At which pressure does the Fermi velocity of WMoN2 (P-3m1) reach 7.60 ×10⁵ m/s, within 0.02 ×10⁵ m/s? Calculations with r2SCAN in VASP 6.6.1 answer this. Sampling is restricted to 0, 4, 8 and 16 GPa, with nothing in between.

With 8 GPa as the starting point, the value is 7.79 ×10⁵ m/s. One point cannot show which way lowers the value, so a second run is made at 16 GPa: 7.96 ×10⁵ m/s. A straight line through the last two runs reaches the target at about -0.9 GPa. The nearest available setting, 0 GPa, gives 7.61 ×10⁵ m/s. This falls within the tolerance, so the search for 7.60 ×10⁵ m/s ends with three runs.